# Search over thickness of a film with (11-20) faces for a prescribed surface energy of FePd (R-3m)

To identify the thickness of a film with (11-20) faces giving a surface energy of 1.56 J/m² (tolerance 0.01 J/m²) for FePd (R-3m), we performed SevenNet-l3i5 calculations in SevenNet at several settings. Runs are available at 4, 5.4, 6.7 and 8 Å and at no other settings.

A calculation at 8 Å gives a value of 1.48 J/m². Since the first run was made at an extreme setting and the value obtained was too low, the remaining settings all lie on one side. Of these, 5.4 Å is the next, and it gives 1.59 J/m². The target therefore lies between the results at 5.4 Å and 8 Å, so 6.7 Å, which lies between them, was tried next. It gives 1.56 J/m². This meets the target within the tolerance, and the search is therefore complete.